Search over biaxial strain in the (001) plane for a chosen mean nearest-neighbour distance of Ba2TiSnO6 (P4/mmm)

The task is to find the biaxial strain in the (001) plane at which the mean nearest-neighbour distance of Ba2TiSnO6 (P4/mmm) reaches 2.126 Å, within 0.002 Å. Calculations with PET-OMAD-S in UPET answer this. Calculations are available only at -3, -2, -1 and 0 %.

Run 1 is at 0 % and gives 2.164 Å. A result that is too high calls for a change of setting. The change is chosen because stretching a crystal usually moves its atoms apart. -2 % is taken next. It yields 2.139 Å. The last two runs define a straight line. It meets the target at about -3.0 %. The next run is at -3 %, the nearest available setting, and gives 2.125 Å. This is within the tolerance. The search ends here.